# Finding a crystal with a target minimum direct gap among crystals that contain oxygen

The question here is which of 14 crystals that contain oxygen has a minimum direct gap of 8.0 eV, within 0.3 eV. The minimum direct gap was calculated with mBJ in VASP 6.6.1, for one candidate at a time. The crystal structures used here had been relaxed beforehand with PBEsol.

The following table gives the known mean atomic mass of each candidate.

```
candidate   structure  mean atomic mass (u)
RbAuO2           Cmcm                    79
V2CuHO6            R3                    26
ScAlBi2O6      P4/mmm                    59
Mg2SiO4        spinel                    20
KYSn2O6         I-42m                    46
Na2BH4ClO4     P4/nmm                    13
SiCO4            P2_1                    17
Sr3SO2          P-3m1                    54
Na2TaNbO6        Amm2                    42
Al3InO6            R3                    29
LiCu7O4          C2/m                    43
HfCu2WO6          R-3                    59
YTaO4            P2_1                    56
K2Si2O5        I4_1/a                    24
```

For crystals that contain oxygen, earlier results indicate that the minimum direct gap is mostly smaller where the mean atomic mass is higher. The choice of candidates follows this trend. A first calculation for LiCu7O4 gives 1.1 eV. Since the result is too low, we moved to a lower mean atomic mass and calculated Na2BH4ClO4 (13 u), obtaining 8.2 eV. That matches the target of 8.0 eV, so this is the crystal sought, found after two runs.